Which of 8 crystals that contain gallium has a band gap of 0.36 eV, within 0.05 eV? The band gap is calculated with PBE in VASP 6.6.1, one candidate at a time. For each candidate, the mean atomic mass is known in advance. The table lists it.

| candidate | structure | mean atomic mass (u) |
|---|---|---|
| Al2Ga3In5As10 | Pm | 79 |
| AlGaIn3P5 | Pm | 60 |
| GaIn3Sb4 | Cm | 113 |
| Al2Ga3P5 | I-4m2 | 42 |
| GaIn3P4 | R3m | 67 |
| GaIn2As2N | Imm2 | 77 |
| Ga2HgS4 | P-42m | 67 |
| Na2AlGaO4 | P-3m1 | 26 |

The choice of the next candidate follows a trend from earlier results for crystals that contain gallium: where the mean atomic mass is higher, the band gap is mostly smaller.

1. For GaIn2As2N, the first candidate, the band gap is 0.00 eV.
2. This is too low, so the next candidate has a lower mean atomic mass: AlGaIn3P5, with 60 u. It gives 0.74 eV.
3. Too high. A crystal with a higher mean atomic mass is chosen, GaIn3P4 (67 u), and gives 0.38 eV.

This crystal is the one sought, and the search stops after three runs.